The task is to find the pressure at which Ni6Si2Ge (P-6) has a density of 8.71 g/cm³, to within 0.03 g/cm³. The answer is sought through LDA calculations in CP2K. The available runs are limited to the settings 0, 5, 10, 15 and 20 GPa.

The initial run is made at 0 GPa and gives 8.34 g/cm³. It is known that pressure raises the density. With the current value too low, the appropriate next setting is therefore 10 GPa, giving 8.71 g/cm³. This falls within the tolerance of the target, so the search ends.